Question: at what pressure does the lattice parameter c of Al (P6_3/mmc) reach 9.4140 Å, within 0.0100 Å? I answered this with MEAM calculations in LAMMPS. There are no runs outside 0, 1.5, 3 and 6 GPa, so intermediate settings cannot be checked.

At 0 GPa the result is 9.4760 Å. The last value is too high, and pressure usually shortens the lattice parameters. The next setting is therefore 3 GPa, with a result of 9.3579 Å. The last two runs, joined by a straight line, reach the target at roughly 1.6 GPa. At 1.5 GPa, the nearest possible setting, the result is 9.4143 Å. That is within the tolerance of the target, so the search stops here after three runs.